How we picked a crystal by its electronic permittivity from crystals of space group C2/m

We had 13 crystals of space group C2/m and wanted one with an electronic permittivity of 5.3, give or take 0.1. Each candidate took its own PBEsol calculation in VASP 6.6.1, one after the other. Here is the minimum direct gap for each candidate, as known from earlier calculations.

| candidate | minimum direct gap (eV) |
|---|---|
| Zr2HfTiO8 | 2.48 |
| Cd2HgC3N6 | 1.52 |
| HfTiSn2O8 | 1.99 |
| ScAlInN3 | 2.03 |
| Na2AlGaO4 | 4.03 |
| SiGe3O8 | 2.24 |
| Si3SnO8 | 3.32 |
| Ga2Si2O7 | 3.65 |
| Li2CdSiO4 | 2.71 |
| Sr2SiCN4 | 1.65 |
| Mg3ZnS4 | 1.92 |
| Y2Hf2O7 | 4.48 |
| PbGeO3 | 1.46 |

Among crystals of space group C2/m, earlier results showed a larger minimum direct gap mostly going with a lower electronic permittivity, and that guided which candidate we picked. We started with Si3SnO8, which gave 3.8. Since the result was below the target, we moved to a smaller minimum direct gap and took SiGe3O8 (2.24 eV), which gave 4.1. To bring the value up, the next pick had a smaller minimum direct gap. It was Cd2HgC3N6, whose minimum direct gap was 1.52 eV, and the result was 5.3. That matched 5.3, which made this the crystal we had been after.